## Screening films with (10-10) faces by electron affinity

We search 9 films with (10-10) faces for one with an electron affinity of 4.48 eV, within 0.07 eV, and calculate the electron affinity with LDA in SIESTA 5.4.2 for one candidate at a time. These calculations start from structures that we relax beforehand with PBE. The table shows the band gap of every candidate, taken from earlier calculations.

```
candidate             crystal structure              film  band gap (eV)
HgTe(10-10)                      P3_221            15.1 Å           0.93
ZnSe(10-10)                    wurtzite             7.0 Å           1.95
MgO(10-10)                     wurtzite             8.6 Å           2.76
ZnS(10-10)                       P6_3mc            11.1 Å           0.82
GaAs(10-10)                    wurtzite            17.5 Å           0.54
Sc2AlN3(10-10)                    P-3m1             5.4 Å           1.72
Zn3Cd3TeSe3S2(10-10)               P31m             6.3 Å           2.08
Rb2SnF6(10-10)                    P-3m1             5.4 Å           5.10
SiC(10-10)                       P6_3mc  10.7 Å, H-capped           2.52
```

For films with (10-10) faces, earlier results show that the electron affinity mostly falls as the band gap rises, with a larger band gap giving a smaller electron affinity. This steers the search. We start with SiC(10-10), which gives 2.59 eV. The last value lies below the target, so the next candidate needs a smaller band gap. We choose GaAs(10-10) (0.54 eV), which gives 4.45 eV. This is the crystal in question, and the search ends after two runs.